The aim of this search is to find the strain along [0001] under uniaxial stress at which the volume per atom of SiO2 (P3_221) reaches 13.032 Å³, within 0.006 Å³. Each setting is checked by a calculation with GAM in VASP. Runs are possible only at the following settings: 0, +0.5, +1 and +1.5 %.

Starting at +1.5 %, the workflow obtains 13.156 Å³. The latest result is too high. The next setting is taken from the side indicated by the fact that stretching a crystal usually gives it more volume, so the search proceeds to +1 %, where the value is 13.112 Å³. A linear estimate based on the last two runs gives about +0.09 %, and the run at the nearest available setting, 0 %, results in 13.028 Å³. The value is close enough to the target, and the workflow ends the search at this point.